Our question concerns ScInN2 (P4/mmm): which strain along [001] under uniaxial stress yields a minimum direct gap of 1.27 eV within 0.01 eV? We proceed by running r2SCAN calculations in VASP. Calculations are available only at -1, -0.5, 0, +0.5 and +1 %, so the answer has to be one of these settings.

The first run, at 0 %, gives 1.31 eV. The result lies above the target, and the direction is not yet known, so we add a run at -1 %. It gives 1.35 eV.

Drawing a straight line through the last two results, we expect the target near +1.00 %. We therefore run at +1 %, the closest available setting, and obtain 1.27 eV. This is within the tolerance, so the search ends here.

The following table summarises each run in turn, from first to last.

```
strain (%)	minimum direct gap (eV)
0	1.31
-1	1.35
1	1.27
```